## Search over strain along [0001] under uniaxial stress for a target uniaxial stress of LuAlGa2O6 (R3)

Which strain along [0001] under uniaxial stress gives LuAlGa2O6 (R3) a uniaxial stress of -2.160 GPa within 0.400 GPa? Calculations with PBE in VASP answer this. Only -2, -1, +1 and +2 % can be used as settings for the runs.

Starting from +2 % gives 4.307 GPa. The current value is too high. It is known that more stretching needs more tensile stress. Accordingly, -1 % comes next and yields -2.160 GPa. This meets the target within the tolerance, which ends the search.